The volume per atom of KCu4S3 (P4/mmm) should come to 16.4 Å³, within 0.1 Å³. Runs with PBEsol in the unnamed plane-wave code search for the biaxial strain in the (001) plane that gives it. We can run at -2, -1, 0, +1 and +2 % only.

Starting at 0 % gives 16.7 Å³. Because stretching a crystal usually gives it more volume, a value that is too high points to -1 % as the next setting. It gives 16.6 Å³. A straight line through the last two runs reaches the target at about -3.0 %. The nearest available setting, -2 %, gives 16.4 Å³. The result is within tolerance, which ends the search after three runs.

In order of execution, the runs described above were:

| strain (%) | volume per atom (Å³) |
|---|---|
| 0 | 16.7 |
| -1 | 16.6 |
| -2 | 16.4 |